The task is to find which of 13 crystals that contain aluminium has a minimum direct gap of 6.751 eV, within 0.200 eV. The minimum direct gap is computed with HSE06 in the unnamed plane-wave code, one candidate at a time. The structures used here were first relaxed with r2SCAN. The tabulated values were then calculated on those fixed structures. The candidates and their known mean atomic mass are listed below.

<table>
<tr><th>candidate</th><th>mean atomic mass (u)</th></tr>
<tr><td>AlIn2AsP2 (P3m1)</td><td>66</td></tr>
<tr><td>Al2In3N5 (I-4m2)</td><td>47</td></tr>
<tr><td>Al2O3 (C2/m)</td><td>20</td></tr>
<tr><td>Al2CuPSe2 (I-4m2)</td><td>51</td></tr>
<tr><td>AlGa3As2P2 (R3m)</td><td>56</td></tr>
<tr><td>ZnAlNO (Pmc2_1)</td><td>31</td></tr>
<tr><td>AlN (wurtzite)</td><td>20</td></tr>
<tr><td>SrTiAl2O6 (P4/mmm)</td><td>29</td></tr>
<tr><td>ScAl2GaN4 (P4/mmm)</td><td>28</td></tr>
<tr><td>AlCuO2 (P6_3/mmc)</td><td>31</td></tr>
<tr><td>Al2Ga2InP5 (Imm2)</td><td>46</td></tr>
<tr><td>AlAuSe2 (I-42d)</td><td>95</td></tr>
<tr><td>Al2In3As5 (I-4m2)</td><td>77</td></tr>
</table>

Among crystals that contain aluminium, a higher mean atomic mass has mostly gone with a smaller minimum direct gap in earlier results, and this guides which candidate to try next.

1. We start with SrTiAl2O6. It gives 1.748 eV.
2. Since the value is too low, the next choice is Al2O3, whose mean atomic mass of 20 u is lower. It yields 6.875 eV.

This crystal falls within the tolerance of the target, so the search ends with it.